**Finding a target effective hole mass among crystals that contain scandium**

Calculations with vdW-DF-cx in SIESTA, done one candidate at a time, were used to find which of 11 crystals that contain scandium has an effective hole mass of 0.75 mₑ, within 0.10 mₑ. The table lists the band gap for each candidate, from previous calculations.

```
candidate      structure  band gap (eV)
Sc2GaInO6             R3           3.02
ScGe2SbTe5          P3m1           0.38
ScPdP       half-Heusler           0.58
ScAlN2              R-3m           0.78
Sc2Al3InN6            Cm           1.59
ScAlIn2N4            R3m           1.46
ScN             P6_3/mmc           0.37
Sc2AlN3            I-4m2           2.07
Sc4AlInN6             Cm           0.75
Sc2AlInN4         P4/mmm           0.83
ScInN2               R3m           1.30
```

In crystals that contain scandium, the band gap and effective hole mass have mostly moved together in earlier results: a larger band gap, a larger effective hole mass. That is used to pick the next candidate. First candidate: Sc4AlInN6, with an effective hole mass of 0.44 mₑ. Too low. Moving to a larger band gap, I ran ScAlN2 (band gap 0.78 eV) and got 0.49 mₑ. Since the value is too low, a larger band gap is needed. Sc2AlInN4, with 0.83 eV, gives 0.28 mₑ. Contrary to the rule of thumb, Sc2AlInN4 lands further from the target, so more than band gap matters. Since the value is too low, a larger band gap is needed. ScAlIn2N4, with 1.46 eV, gives 0.70 mₑ. That is close enough to 0.75 mₑ to be within the tolerance, so this crystal is the one sought.